**Identifying which of the crystals of space group Immm meets a set bulk modulus**

Among 8 crystals of space group Immm, a crystal with a bulk modulus of 64.45 GPa, within 5.00 GPa, was sought. Candidates were calculated one after another using PBEsol in Quantum ESPRESSO. Values of volume per atom for each candidate, taken from earlier calculations, were as follows.

| candidate | volume per atom (Å³) |
|---|---|
| Na2LiF3 | 11.116 |
| Al2Cu | 14.216 |
| InTe | 28.908 |
| GaIn2N3 | 11.586 |
| Ca5Se4S | 24.668 |
| SiSn3O8 | 11.066 |
| Mg5Se4S | 19.658 |
| Ca2MgSe3 | 23.634 |

Earlier results for crystals of space group Immm showed that those with a larger volume per atom mostly had a lower bulk modulus. This guided the choice of candidates.

Al2Cu was calculated first and gave 108.07 GPa. Being too high, the value called for a crystal with a larger volume per atom. Mg5Se4S, at 19.658 Å³, was chosen and gave 67.18 GPa. This crystal met the tolerance, and the search ended with it. In total, two runs were made.